For NaCoO2 (Pmmn), the strain along [001] under uniaxial stress is to be found at which the volume per atom equals 10.638 Å³ within 0.007 Å³. To this end, a series of calculations is performed in GPAW 26.7.0 with PBE. Runs were possible at -1, 0, +1 and +2 % only, and the discussion below is confined to these settings.

Beginning at +2 %, the first run returns 10.775 Å³. At +1 %, the calculation gives 10.729 Å³. This setting was selected because the preceding value was too high and because stretching a crystal usually gives it more volume. A straight line through the last two results reaches the target at about -1.0 %. The nearest available setting is -1 %, which gives 10.638 Å³. The deviation from the target is within the tolerance. The search is accordingly complete after three runs.